Here we search 8 crystals that contain scandium for a maximum zone-centre phonon frequency without LO shift of 577 cm⁻¹, allowing 6 cm⁻¹. The calculations use BLYP in SIESTA and treat one candidate at a time. Earlier calculations provide the mean nearest-neighbour distance of every candidate, which we collect here.

| candidate | structure | mean nearest-neighbour distance (Å) |
|---|---|---|
| Sc3InB | Pm-3m | 2.5666 |
| Sc2PI3 | P4/mmm | 2.8839 |
| ScAl3C3 | P6_3/mmc | 2.1006 |
| Sc3PbB | Pm-3m | 2.5670 |
| ScN | zinc blende | 2.1384 |
| ScGa2BiO6 | R3 | 2.0386 |
| Sc3SnB | Pm-3m | 2.5499 |
| ScCu2IN2 | I-4m2 | 2.2381 |

To choose among the candidates, we use a trend seen in earlier results for crystals that contain scandium: those with a larger mean nearest-neighbour distance mostly show a lower maximum zone-centre phonon frequency without LO shift.

Our starting candidate is Sc2PI3. Its maximum zone-centre phonon frequency without LO shift turns out to be 234 cm⁻¹.

This is too low, so we turn to a crystal with a smaller mean nearest-neighbour distance: ScN, whose mean nearest-neighbour distance is 2.1384 Å. It gives 471 cm⁻¹.

The result is below the target. We therefore choose a candidate with a smaller mean nearest-neighbour distance, namely ScGa2BiO6 at 2.0386 Å, and obtain 579 cm⁻¹.

So ScGa2BiO6 is the crystal we were looking for, with a value of 579 cm⁻¹. It took three runs to find it.